## A target formation energy among crystals that contain lead

This search goes through 10 crystals that contain lead to find one with a formation energy of 0.2438 eV/atom, within 0.0400 eV/atom. Candidates are calculated one by one with PET-OMat-S, using UPET. The following table gives the mean nearest-neighbour distance of the candidates, taken from earlier calculations.

\begin{tabular}{lr}
\hline
candidate & mean nearest-neighbour distance (Å) \\
\hline
BaNi2GePb (I4mm) & 2.63 \\
Cs2Pb2I3Br3 (Pmmm) & 3.32 \\
ZnPb2Te2Se (I4/mmm) & 2.72 \\
Si5GePb2 (Cmm2) & 2.49 \\
SiGePb (Imma) & 2.52 \\
Pb2SeS (Pmm2) & 2.98 \\
Si2Ge2PbC5 (R3m) & 1.96 \\
Si4GePb2C5 (Cm) & 2.00 \\
Na9Pb4 (Cmcm) & 3.26 \\
Si2Sn3Pb3 (Pmm2) & 2.78 \\
\hline
\end{tabular}

The choice is guided by earlier results for crystals that contain lead. In these, the crystals with a larger mean nearest-neighbour distance mostly have a lower formation energy.

1. Starting with Pb2SeS, we obtain -0.5479 eV/atom.
2. The value is short of the target, so a crystal with a smaller mean nearest-neighbour distance comes next. For SiGePb, with 2.52 Å, the result is 0.2511 eV/atom.

No further crystals need to be checked, because this result is within the tolerance. This crystal is the one that was looked for.